The question here is which of 12 crystals that contain indium has a band gap of 1.707 eV to within 0.070 eV. We calculate the band gap candidate by candidate with PBE, using VASP. The mean atomic mass is already known for every candidate and is listed below.

```
candidate	structure	mean atomic mass (u)
AlGaIn2N4	I-42m	47.8
InP	R-3m	72.9
GaIn2Tl2Sb5	Imm2	131.7
ScGaInN3	Cm	45.3
In7Ni4Sb	R3m	96.7
ScGa2InN4	P-42m	44.4
Sr2NbInO6	Amm2	47.9
AlInPd	half-Heusler	82.7
AlIn3P4	Pmm2	61.9
AlGaInTe2S2	Pm	75.8
In6WO12	R-3	56.0
ScIn3N4	Pm-3m	55.7
```

For crystals that contain indium, earlier results indicate that the band gap is mostly smaller where the mean atomic mass is higher. We rely on this when choosing candidates. For AlInPd, the first candidate, we obtain 0.000 eV. The value lies below the target, so we move to ScGa2InN4, whose lower mean atomic mass of 44.4 u should help. It gives 1.661 eV. The result falls within the tolerance, so this is the crystal the search was after.